**Selecting from crystals that contain tantalum by formation energy**

We look among 13 crystals that contain tantalum for one with a formation energy of -0.53 eV/atom, within 0.07 eV/atom. The candidates are calculated one after the other with PBE, using GPAW 26.7.0.

The table below lists the mean nearest-neighbour distance of each candidate, taken from earlier calculations.

| candidate | mean nearest-neighbour distance (Å) |
|---|---|
| TaBiO4 (P-4m2) | 2.1398 |
| Cs4TaBiBr12 (P-3m1) | 2.9234 |
| Ta5NbP6 (P-6) | 2.4483 |
| Ta3Ir4MoSi4 (Pm) | 2.4791 |
| Hf2Ta3C5 (C2/m) | 2.2507 |
| ScTaPb2O6 (Pmm2) | 2.0591 |
| TiTa2Al9 (Fmmm) | 2.7154 |
| Ta2SiGe4Pb (P-42m) | 2.5224 |
| TaNbMo (I4mm) | 2.7814 |
| Ta4Si3Ge (Pmmm) | 2.6002 |
| Ta2GaC (P6_3/mmc) | 2.3467 |
| ScTaC2 (P6_3/mmc) | 2.2541 |
| Zr3Ta3Ga4 (Amm2) | 2.6526 |

The choice is guided by earlier results for crystals that contain tantalum, in which those with a larger mean nearest-neighbour distance mostly have a higher formation energy as well.

The first candidate is Ta5NbP6, whose formation energy comes out as -0.40 eV/atom.

That is too high, so the next candidate is a crystal with a smaller mean nearest-neighbour distance: Ta2GaC, whose mean nearest-neighbour distance is 2.3467 Å. It gives -0.55 eV/atom.

That matches the target, -0.53 eV/atom, and the search ends here.